### Screening of crystals of space group Cmc2_1 for a set effective electron mass

Here, 9 crystals of space group Cmc2_1 are candidates, and the task is to find one whose effective electron mass is 1.68 mₑ, within 0.05 mₑ. Effective electron mass is calculated for each in turn with rev-vdW-DF2 in Quantum ESPRESSO 7.5. For the candidates, earlier calculations provide the band gap listed here.

| candidate | band gap (eV) |
|---|---|
| MgGeO2 | 1.847 |
| HgCl2 | 2.671 |
| HgI2 | 1.760 |
| ZnGeO2 | 1.276 |
| ScHO2 | 4.427 |
| HgBr2 | 2.038 |
| BrF3 | 1.987 |
| ZnSnO2 | 0.743 |
| Sn2SbS2I3 | 0.679 |

For crystals of space group Cmc2_1, earlier results indicate that the effective electron mass is mostly larger where the band gap is larger, which informs the choice of candidate.

1. For the first candidate, HgBr2, the result is 0.38 mₑ.
2. Since the result is too low, ScHO2 is chosen for its larger band gap (4.427 eV). It gives 1.71 mₑ.

The search is complete, since this crystal's result is within the tolerance.